Goal: find the pressure that gives MnCoAs2 (Pmn2_1) a lattice parameter b of 5.361 Å, to within 0.006 Å. Method: MACE-MPA-0 in MACE. The setting is limited to a fixed set. It can take 0, 4, 8, 12 and 16 GPa, and nothing in between.

The first run is at 0 GPa. It gives 5.397 Å.

The current result is too high. We know that pressure usually shortens the lattice parameters. So we move to 4 GPa. The result there is 5.358 Å.

The result lies within the tolerance, so the search is over.